### Tuning the density of InTe (I4/mcm) by share of In replaced by Ga

The share of In replaced by Ga that brings the density of InTe (I4/mcm) to 5.894 g/cm³ ± 0.010 g/cm³ is sought, using MACE-MPA-0 in MACE. Permitted settings for the runs are 0, 25, 50, 75 and 100 %. Intermediate values are not available.

A first calculation at 50 % yields 5.834 g/cm³. The first value was too low. A run at 25 %, made to find the direction, gives 5.900 g/cm³. The target is met within the tolerance, which ends the search.